We want to know at what share of O replaced by F the lattice parameter c of Mg4ZnO5 (C2/m) comes to 7.471 Å, give or take 0.020 Å. To find out, we run PBEsol in VASP. Calculations are limited to this set: 0, 6.67, 10 and 20 %.

Our starting point is 20 %, with a result of 7.836 Å. The first run used the setting at one end of the range, and its result was already too high. That leaves only the settings on one side, so the next run uses 10 %, which gives 7.472 Å. This value is close enough to the target, and we stop after two runs.